## Target density of SiC (P6_3mc) and the pressure that yields it

Calculations with Tersoff in LAMMPS determine at which pressure the density of SiC (P6_3mc) comes to 3.374 g/cm³ within 0.009 g/cm³. The available settings are limited to 0, 5, 10 and 15 GPa.

The first run, at 0 GPa, gives 3.301 g/cm³. We know that pressure raises the density. As the present value is too low, the search continues with 5 GPa and obtains 3.372 g/cm³. This lies within the tolerance of the target, and the search ends here.